This entry seeks the share of Si replaced by Ge at which Si2Sn (C2/m) has a density of 4.7 g/cm³. A deviation of 0.1 g/cm³ is accepted. The runs use r2SCAN in the unnamed plane-wave code. Runs are available only at the following settings: 0, 25, 50, 75 and 100 %.

A first calculation at 25 % yields 4.4 g/cm³. The value is too low. One run gives no direction. The second run, at 0 %, yields 4.0 g/cm³. A linear estimate from the last two runs puts the target near 44 %. The run is made at 50 %, the closest setting. The result is 4.8 g/cm³. The result matches the target of 4.7 g/cm³ within the tolerance. The search stops after three runs.